**Finding the strain along [010] under uniaxial stress at which Si3Ge5 (Cm) reaches a given density**

Consider Si3Ge5 (Cm). Calculations with AM05 in SIESTA are used to find the strain along [010] under uniaxial stress at which its density equals 4.271 g/cm³, to within 0.004 g/cm³. Only the settings -3, -2, -1 and 0 % are open to calculation, so the search proceeds over this list alone.

At -1 %, the starting point, the result is 4.244 g/cm³.
At this stage the value is too low. It is known that stretching a crystal usually lowers its density, and so the setting -3 % should bring the value closer to the target. The run gives 4.300 g/cm³.
A linear estimate from the last two points puts the target at roughly -2.0 %, so the next run is at -2 %, the nearest setting we can use. It yields 4.272 g/cm³.
This meets the target: at -2 % the value is 4.272 g/cm³, after three runs in all.